This search covers 12 crystals that contain mercury, and the aim is a minimum direct gap of 1.29 eV within 0.05 eV. Candidates are calculated one by one with PBEsol+D3(BJ) in GPAW 26.7.0. Structures used here come from an earlier relaxation with PBE+D3(BJ).

Known in advance, the mean atomic mass of the candidates is shown below.

```
candidate    structure  mean atomic mass (u)
CdHg3I8          P-42m                144.12
Cd3HgBr3Cl5         Cm                 79.57
CdHgI2Br2        P-4m2                121.10
CaHgCl4          P-4m2                 63.74
Cd2Hg2I5Cl3       Pmm2                113.90
MgHgCl4          P-4m2                 61.12
MgHgI4          P2_1/m                122.08
HgO             P3_221                108.29
CdHg3Br8         P-42m                112.78
ZnHgCl4          P-4m2                 67.96
Cd2HgCl6          C2/m                 70.90
CdHgCl4          P-4m2                 75.80
```

Guiding the choice is a trend seen in earlier results for crystals that contain mercury, where a higher mean atomic mass mostly goes with a smaller minimum direct gap.

The search opens with Cd2Hg2I5Cl3, which gives 1.12 eV.

The value lies below the target, so the search turns to a lower mean atomic mass and takes HgO, at 108.29 u. This gives 1.29 eV.

Its value matches the target of 1.29 eV within the tolerance, so the search ends here.